Our question is which of 13 films that contain cobalt has a density of states near the Fermi level of 0.832 states/eV per atom, allowing a tolerance of 0.020 states/eV per atom. We calculate the density of states near the Fermi level with PBEsol in the unnamed plane-wave code, one candidate after another.

We can draw on earlier calculations here, since they give the mean nearest-neighbour distance of every candidate. The table that follows summarizes them.

| candidate | crystal structure | film | mean nearest-neighbour distance (Å) |
|---|---|---|---|
| AlCo(110) | CsCl type | 8.0 Å | 2.4115 |
| Co3Te4Se2(010) | – | 9 Å, Se at the surface | 2.4311 |
| CoRuSiGe(100) | – | 14 Å, Ge at the surface | 2.3258 |
| CoGe(100) | C2/m | 11.4 Å | 2.3409 |
| CoAuSi2(100) | Pmn2_1 | 3.5 Å | 2.2173 |
| CoPd(110) | Pmmm | 8.5 Å | 2.4626 |
| CoNiSiGe(010) | Pmc2_1 | 17.3 Å | 2.2646 |
| LiCo2CuSi4(010) | – | 11 Å, Li at the surface | 2.3091 |
| MgCo2(10-10) | P6_3/mmc | 12.3 Å | 2.4475 |
| Co2NiSi6(100) | I4/mmm | 5.6 Å | 2.2838 |
| HfCo2Si2(100) | I4/mmm | 5.5 Å | 2.3084 |
| Co3PdRu3Si3Ge2(100) | – | 14 Å, Pd at the surface | 2.3382 |
| Fe4CoPt5(110) | P4/mmm | 3.8 Å | 2.5306 |

Earlier work on films that contain cobalt shows a trend that helps here, since a larger mean nearest-neighbour distance tends to come with a higher density of states near the Fermi level. Following this trend, we can pick the next candidate more sensibly.

The first candidate is LiCo2CuSi4(010), and the calculation gives a density of states near the Fermi level of 0.408 states/eV per atom. That falls short of the target, so we move to a larger mean nearest-neighbour distance and calculate CoPd(110) (2.4626 Å). The result is 0.979 states/eV per atom. A linear estimate from the last two results gives a mean nearest-neighbour distance of about 2.4231 Å. The closest remaining candidate is Co3Te4Se2(010), at 2.4311 Å. The result is 0.819 states/eV per atom. That is close enough to 0.832 states/eV per atom, which makes this crystal the one we wanted. We needed three runs to find it.